### Adjusting the maximum zone-centre phonon frequency without LO shift of BaO (rock salt) by varying the pressure

Here the aim is to adjust the pressure until the maximum zone-centre phonon frequency without LO shift of BaO (rock salt) comes within 1.0 cm⁻¹ of 121.8 cm⁻¹. Each run is a calculation with r2SCAN in GPAW 26.7.0. The calculations can be carried out only at the following settings: 0, 1, 2 and 4 GPa.

We begin at 0 GPa and obtain 114.4 cm⁻¹. With the first run at an end of the range and its result too low, the remaining candidates lie on one side. 1 GPa is run next and gives 121.8 cm⁻¹. This lies within the tolerance, and we stop the search at this point.